Among 10 crystals of space group Pmm2, we seek one whose maximum zone-centre phonon frequency without LO shift is 328.5 cm⁻¹, to within 20.0 cm⁻¹. Each candidate is calculated in turn with PBEsol, using Quantum ESPRESSO.

The table below lists the volume per atom of the candidates, as obtained in earlier calculations.

\begin{tabular}{lr}
\hline
candidate & volume per atom (Å³) \\
\hline
Al5GaAs6 & 22.872 \\
BaSrZrTiO6 & 13.411 \\
BaHf2PbO6 & 14.309 \\
Mg3ZnSeS3 & 22.443 \\
ZnHgSeS & 23.706 \\
ZnCdTeSe & 28.009 \\
HgPbTeSe & 36.718 \\
Sc2GaInN4 & 11.108 \\
MgHgTeSe & 30.465 \\
AlGaAsP & 21.490 \\
\hline
\end{tabular}

Among crystals of space group Pmm2, a larger volume per atom has mostly gone together with a lower maximum zone-centre phonon frequency without LO shift in earlier results. We use this tendency to choose among the candidates.

The first candidate is AlGaAsP. Its maximum zone-centre phonon frequency without LO shift comes out as 423.1 cm⁻¹. Since the value is too high, the next candidate should have a larger volume per atom. We choose ZnHgSeS (23.706 Å³), which gives 270.3 cm⁻¹. The last two results suggest, on a straight line, a volume per atom of about 22.862 Å³. We therefore calculate Al5GaAs6, whose volume per atom of 22.872 Å³ is the closest remaining, and obtain 378.4 cm⁻¹. Let us summarize the search. Following its rule and the results gathered, one expects the desired crystal to have a volume per atom no lower than 22.872 Å³ and no higher than 23.706 Å³. Inspection of the remaining candidates shows that none has a volume per atom in this interval, so the search yields no crystal. For comparison, Al5GaAs6 gave the closest value, 378.4 cm⁻¹, over the three runs carried out.